Which of 8 crystals of space group Pm-3m that contain fluorine has a volume per atom of 38.82 Å³, within 1.00 Å³? We calculate the volume per atom for one candidate at a time, with PBEsol in VASP.

The mean atomic mass is already known for every candidate. The table lists it.

```
candidate  mean atomic mass (u)
Cs4H3F                    69.21
Na3AgF4                   31.60
K4I3F                     69.51
Li3OF                     11.16
Rb3NaF4                   44.42
Na4BrF3                   28.61
NaAg3F4                   52.82
Cs3TeF                   109.07
```

We choose the next candidate with a rule from earlier results. For crystals of space group Pm-3m that contain fluorine, the volume per atom is mostly larger when the mean atomic mass is higher.

We start with Rb3NaF4. The result is 20.40 Å³.

The value is below the target. Next comes Cs3TeF, whose mean atomic mass is higher at 109.07 u. The result is 38.21 Å³.

The result is close enough to 38.82 Å³, and the search stops here.